### A search of crystals that contain tin for a given band gap

The target is a band gap of 1.565 eV, within 0.100 eV, among 10 crystals that contain tin. Calculations with HSE06 in the unnamed code were done for one candidate at a time. The geometries come from an earlier relaxation with PBEsol. For each candidate, the known mean atomic mass is shown in the table below.

\begin{tabular}{lr}
\hline
candidate & mean atomic mass (u) \\
\hline
SrTi2SnO6 (Amm2) & 39.8 \\
MgZnSn6O8 (P1) & 58.1 \\
TiVSn2S8 (C2/m) & 49.4 \\
Au2Sn (I4/mcm) & 170.9 \\
ZrSn2N4 (Pm) & 55.0 \\
HfGeSn2O8 (Pm) & 51.4 \\
Si3SnO8 (Immm) & 27.6 \\
Ge3Sn3P2N6 (P-6) & 51.4 \\
MgZnCdSnO4 (Pmmm) & 48.1 \\
Si2SnC3 (Cmc2\_1) & 35.2 \\
\hline
\end{tabular}

In earlier results for crystals that contain tin, the mean atomic mass and the band gap mostly move in opposite directions, with a higher mean atomic mass going with a smaller band gap, and this guided the choice.

The first candidate is Si3SnO8, and its band gap comes out as 5.544 eV.

The value is above the target, so the next candidate has a higher mean atomic mass. This is MgZnSn6O8 (58.1 u), which gives 1.575 eV.

This is within the tolerance, so this crystal is the one that was being looked for.